Here we search for the biaxial strain in the (100) plane that gives ZrAg (P4/nmm) a volume per atom of 19.85 Å³, within 0.01 Å³. Each run is a calculation with r2SCAN in VASP. Only the settings -1.5, -1, -0.5 and 0 % can be used for the runs, so we have to pick from this list.

The calculation at 0 % comes first and gives 20.01 Å³. Our result is too high, so we need to move the setting. We know that stretching a crystal usually gives it more volume. That points us to -0.5 %, which gives 19.92 Å³. With a straight line through the two latest results, we expect the target near -0.89 %. The nearest setting we have is -1 %, and there we get 19.84 Å³. Good, that lies within the tolerance of the target value. The search ends here.

The runs described so far are gathered in the table below, from first to last.

```
strain (%)  volume per atom (Å³)
0                          20.01
-0.5                       19.92
-1                         19.84
```